Finding a crystal with a target net spin moment per atom among films that contain iron

We look for a net spin moment per atom of 1.875 μB, within 0.080 μB, among 14 films that contain iron, calculating one candidate at a time with r2SCAN in VASP.

The table below lists the density of states near the Fermi level of every candidate, taken from earlier calculations.

```
candidate	crystal structure	film	DOS within 0.2 eV of the Fermi level (states/eV per atom)
GaFe(110)	CsCl type	10.2 Å	0.61
FeCo3(111)	Cu3Au type	8.0 Å	0.83
FeCo4Ni4(001)	I4/mmm	6.9 Å	1.03
FeNi(001)	Pmma	12.9 Å	0.60
Fe3Pt(311)	Cu3Au type	4.4 Å	0.75
Al3Fe2(001)	I4/mmm	14.2 Å	0.66
Ba2FeBiO6(110)	Fm-3m	11.7 Å	0.05
ZrFe6Ge4(0001)	R-3m	19.7 Å	0.47
Fe6Co5Ni(010)	Cmmm	17.8 Å	0.61
Sr2FeO3(001)	Immm	12.4 Å	0.12
Al5Fe3(110)	P4/mmm	4.1 Å	0.47
GaFe3(311)	Cu3Au type	5.4 Å	0.62
Al3Fe4(101)	I4/mmm	8.7 Å	0.55
LiFeO2(001)	I4_1/amd	8.1 Å	0.19
```

Among films that contain iron, a higher density of states near the Fermi level mostly goes with a larger net spin moment per atom, according to earlier results. This helps us choose.

Starting with Fe6Co5Ni(010), we get a net spin moment per atom of 2.315 μB.

The result is above the target, so we move to a lower density of states near the Fermi level. The crystal ZrFe6Ge4(0001), at 0.47 states/eV per atom, gives 1.488 μB.

Draw a straight line through the last two results: it reaches the target at a density of states near the Fermi level of about 0.54 states/eV per atom. Among those left, Al3Fe4(101) with 0.55 states/eV per atom is nearest. Its result is 1.453 μB.

The rule of thumb fails for Al3Fe4(101): its result moved away from the target. The density of states near the Fermi level is not the whole story, so we go on. Since the value is too low, the next candidate has a higher density of states near the Fermi level: FeNi(001) with 0.60 states/eV per atom, giving 1.836 μB.

That is close enough to the target of 1.875 μB, so this crystal is the answer.